This experiment determines, with PBEsol in VASP, the strain along [010] under uniaxial stress at which Ga2O3 (C2/m) has a minimum direct gap within 0.01 eV of 2.36 eV. The protocol allows calculations at -3, -1.5, 0, +1.5 and +3 % and at no intermediate or further settings.

Run 1, at 0 %, gives 2.25 eV. Too low. To learn which direction raises it, the next run is at +1.5 %, which gives 2.18 eV.

Estimate (straight line through the last two runs): about -2.4 %. Next run at -3 %, nearest available. Result: 2.36 eV. The value is within the tolerance, which ends the search after three runs.